A target band gap among crystals of three elements

We have 11 crystals of three elements. We want one with a band gap of 3.8 eV, give or take 0.2 eV. Each candidate is calculated in turn with evGW0@r2SCAN in VASP. The atomic positions and cells had already been relaxed with r2SCAN. We already know the mean atomic mass of every candidate. It is listed below:

| candidate | structure | mean atomic mass (u) |
|---|---|---|
| TaIrSi | half-Heusler | 133.75 |
| TiGe3O8 | P-4m2 | 32.81 |
| ZrInAu | half-Heusler | 134.34 |
| La3NbO7 | Cmcm | 56.51 |
| LiAlO2 | I4_1/amd | 16.48 |
| Zn5Te4Se | Cm | 91.63 |
| AlCuSe2 | I-42d | 62.12 |
| Be3CdSe4 | P-43m | 56.92 |
| GaAl3N4 | P6_3mc | 25.84 |
| TiRuTe | half-Heusler | 92.18 |
| Rb2PtCl6 | Fm-3m | 64.30 |

The trend holds within crystals of three elements. Earlier results link a higher mean atomic mass to a smaller band gap in most cases. So the mean atomic mass guides the choice.

The first candidate is AlCuSe2. Its band gap comes out as 2.0 eV.

Below the target, so we move to a lower mean atomic mass. TiGe3O8 (32.81 u) yields 7.4 eV.

Linear estimate from the last two results: mean atomic mass about 52.35 u. Closest remaining candidate La3NbO7 (56.51 u) gives 4.9 eV.

The result is too high. Be3CdSe4 has a higher mean atomic mass, namely 56.92 u. It comes out at 3.8 eV.

The target was 3.8 eV. This crystal meets it, so the search stops here.